## Tuning the minimum direct gap of TaNbAl2O8 (Cm) by biaxial strain in the (001) plane

The aim was to find the biaxial strain in the (001) plane at which TaNbAl2O8 (Cm) attained a minimum direct gap of 5.49 eV within 0.02 eV. Calculations were performed with HSE06@PBE in GPAW 26.7.0. Structural relaxation had been performed beforehand with PBE. Only the settings -3, -2, -1 and 0 % were available for the calculations.

The search began at 0 %, which gave 5.04 eV. With the first result too low at an end of the available range, all remaining candidates lay on a single side. -2 % was tried next and gave 5.38 eV.

A linear estimate based on the last two runs gave about -2.6 %, and the next calculation was made at the nearest setting, -3 %. It gave 5.49 eV. The result was accordingly accepted as matching the target of 5.49 eV, and the search was stopped.